Among 11 crystals that contain tin, a crystal with a minimum direct gap of 5.93 eV, to within 0.20 eV, was sought. Candidates were calculated one after another with mBJ, using VASP. The crystal structures had been relaxed beforehand with PBE.

The following table gives the mean atomic mass of each candidate, which was known before the search began.

```
candidate  structure  mean atomic mass (u)
Ge2SnTe2S         Cm                    92
SrSn2PbO6       Amm2                    63
Ti2SnO6         C222                    34
SnPbF4          P2_1                    67
Si3SnO8          P-4                    28
MgCdSn2O6         R3                    47
SnPbO3          Amm2                    75
SnPSe3        P2_1/c                    77
GeSnTeS           Cm                    88
Zr2HfSnO8       Amm2                    51
HfCd4SnO8       P2/m                    62
```

In earlier results for crystals that contain tin, crystals whose mean atomic mass was higher mostly had a smaller minimum direct gap. Candidates were chosen with this in mind. Ge2SnTe2S was calculated first, and its minimum direct gap was found to be 0.87 eV. Being too low, the result led to the choice of Si3SnO8, a crystal with a lower mean atomic mass of 28 u, which yielded 6.05 eV. With this result the search was complete, as the crystal met the target.